For BN (single layer), we searched for the share of N replaced by P that brings the electron affinity to 0.8 eV, allowing a deviation of 0.2 eV, using r2SCANh as implemented in the unnamed code. All structures were taken from an earlier relaxation with PBEsol. Runs are available at 0, 16.7, 50, 83.3 and 100 % and at no other settings.

The first run, at 83.3 %, gives 3.6 eV.

This is too high, and a single run does not tell us which way to go, so we made a second run at 100 %. It gives 4.0 eV.

This was a step in the wrong direction. Going to the other side instead, at 50 %, gives 2.7 eV.

The result moved toward the target without reaching it, so the next run goes further, to 16.7 %. It yields 1.4 eV.

Following a straight line through the two most recent runs, we expect the target around 1 %. At 0 %, the nearest available setting, we obtain 0.7 eV.

The result falls within the tolerance, so this setting is the one we keep.